This search goes through 11 crystals that contain molybdenum looking for a volume per atom of 10.11 Å³, within 0.70 Å³. We run PET-OMAD-S in UPET 0.3.1 on one candidate at a time. The mean atomic mass is already known for every candidate and is listed below.

| candidate | mean atomic mass (u) |
|---|---|
| AlMo3C2 (P6_3/mmc) | 56.5 |
| Al2Ru3Mo3 (R32) | 80.6 |
| Hf3MoN2 (Imm2) | 109.9 |
| MoB (Cmcm) | 53.4 |
| Ta2ZnMo (Heusler) | 130.8 |
| Nb2MoN3 (P-6m2) | 54.0 |
| NbWMo2 (Heusler) | 117.2 |
| WMoS6 (Cmmm) | 59.0 |
| Hf2MoN3 (P-3m1) | 82.5 |
| W4Mo3 (I4/mmm) | 146.2 |
| WMoSe6 (P4/mmm) | 94.2 |

Previous calculations on crystals that contain molybdenum show a pattern: where the mean atomic mass is higher, the volume per atom is mostly larger as well. This steers our choice. First up is WMoS6, with a volume per atom of 26.97 Å³. That is too high, so we moved to a crystal with a lower mean atomic mass: MoB, at 53.4 u. It gives 10.17 Å³. This is the one we were looking for, found after two runs.